The task is to find which of 14 crystals that contain palladium has a longitudinal speed of sound of 5.22 km/s, within 0.08 km/s. The longitudinal speed of sound is calculated for one candidate at a time with MACE-MPA-0 in MACE. The following table lists the mean nearest-neighbour distance for each candidate, taken from earlier calculations.

| candidate | structure | mean nearest-neighbour distance (Å) |
|---|---|---|
| MgTiPd2 | P4/mmm | 2.7409 |
| Sc4PdPt3Sb4 | P-43m | 2.7491 |
| Fe12PdPt3 | I4/mmm | 2.6337 |
| MnFePdSi | F-43m | 2.5437 |
| FePd3B4 | Cm | 1.9662 |
| EuPdSb | P6_3/mmc | 2.8962 |
| FeCo2Pd2 | I4/mmm | 2.5155 |
| Co10Ag3Pd | Pm | 2.4907 |
| PdPtBiSb | P3m1 | 2.7835 |
| Pd3RuSi3Ge | R3 | 2.5073 |
| NiPd2Sn4 | Cm | 2.7178 |
| Ni5Pd3B4 | Cm | 2.0718 |
| Pd5PtC2 | C2 | 2.0734 |
| FeCo2Pd | P2_1/m | 2.5050 |

The choice of candidate follows a trend from earlier results for crystals that contain palladium: where the mean nearest-neighbour distance is larger, the longitudinal speed of sound is mostly lower.

Calculation of Fe12PdPt3 comes first and gives 4.50 km/s.

The result is too low, so the next candidate has a smaller mean nearest-neighbour distance: Co10Ag3Pd, with 2.4907 Å. It gives 5.18 km/s.

This crystal meets the target of 5.22 km/s, found after two runs.